Calculations with AM05 in SIESTA 5.4.2 are used to find the strain along [0001] under uniaxial stress at which the volume per atom of CoPdSO (R3m) equals 12.659 Å³ to within 0.005 Å³. No settings other than -2.4, -1.2, 0, +1.2 and +2.4 % can be run.

The initial calculation is made at +1.2 % and returns 12.621 Å³. Status: the value is too low. It is known that stretching a crystal usually gives it more volume. Setting +2.4 % lies on the side this indicates, and its result is 12.659 Å³. This is within tolerance of the target, and the search ends.